My target is a volume per atom of 27.003 Å³ for LiI (rock salt), with a tolerance of 0.050 Å³. I vary the biaxial strain in the (001) plane and calculate each setting with PBE+D3 in CP2K 2026.2. I can only run calculations at the following settings: -1.5, -0.75, 0, +0.75 and +1.5 %.

My first calculation was at −0.75 %. The result is 26.206 Å³. The value so far was too low. Since stretching a crystal usually gives it more volume, I moved to 0 %, on the side this points to, and obtained 26.480 Å³.

The linear estimate from the last two runs is about +1.43 %. At +1.5 %, the nearest setting I can use, the result is 27.032 Å³. With that, the target of 27.003 Å³ is met within the tolerance, after three runs in total.